We want the maximum zone-centre phonon frequency without LO shift of SiGe3 (C2/m) to equal 528.0 cm⁻¹, within 3.0 cm⁻¹. The setting we vary is the biaxial strain in the (001) plane. Each run is a Tersoff calculation in LAMMPS. Only the following settings can be chosen for a run: -3, -2, -1 and 0 %.

The first run is at 0 %. It gives 490.3 cm⁻¹. A result that is too low at the outermost setting leaves only one direction open. The subsequent run therefore used -1 %, for which the value was 504.9 cm⁻¹. Draw a straight line through the last two runs. It reaches the target at about -2.6 %. The nearest available setting is -3 %, which gives 532.8 cm⁻¹. The results at -3 % and -1 % bracket the target. We choose -2 %, a setting between the two. The result is 519.1 cm⁻¹. Look at -3 % and -2 %. No other setting lies between them. The target of 528.0 cm⁻¹ falls between their results. But both results miss the tolerance. So the search ends with -3 % as the closest, at 532.8 cm⁻¹. Drawing a straight line between the two results gives about -2.6 %.